The aim was to find, among 9 films with (10-10) faces, a crystal whose surface energy is 0.56 J/m² to within 0.10 J/m². Each candidate was calculated separately using PBE in VASP.

The table below gives the mean nearest-neighbour distance of the candidates, taken from earlier calculations.

| candidate | crystal structure | film | mean nearest-neighbour distance (Å) |
|---|---|---|---|
| HfTa2C3(10-10) | P-3m1 | 11.1 Å | 2.123 |
| Al3GaIn2N6(10-10) | P31m | 14.8 Å | 1.929 |
| Co(10-10) | hcp | 8.6 Å | 2.439 |
| NaInO2(10-10) | R-3m | 5.7 Å | 2.143 |
| MnNiTe2(10-10) | P-3m1 | 7.0 Å | 2.628 |
| CdSn2Te3(10-10) | P-3m1 | 3.9 Å | 2.877 |
| CoIr(10-10) | NiAs type | 4.6 Å | 2.519 |
| TiSiC2(10-10) | P6_3mc | 5.5 Å | 1.862 |
| LiC6(10-10) | P6/mmm | 11.2 Å | 1.516 |

Among films with (10-10) faces, a larger mean nearest-neighbour distance has generally gone together with a lower surface energy in earlier results. The selection here is guided accordingly. The calculation for CoIr(10-10), the first candidate, gives 2.23 J/m². That is too high, so the next candidate should have a larger mean nearest-neighbour distance: CdSn2Te3(10-10), at 2.877 Å. It gave 0.29 J/m². Too low, so MnNiTe2(10-10) was next, as its mean nearest-neighbour distance of 2.628 Å is smaller. The result was 0.35 J/m². I have to report that the search did not turn up the crystal. From the data collected so far, and following the selection rule, its mean nearest-neighbour distance ought to lie between 2.519 Å and 2.628 Å. No candidate that has not yet been tried sits in that window. For reference, the closest result was 0.35 J/m² for MnNiTe2(10-10).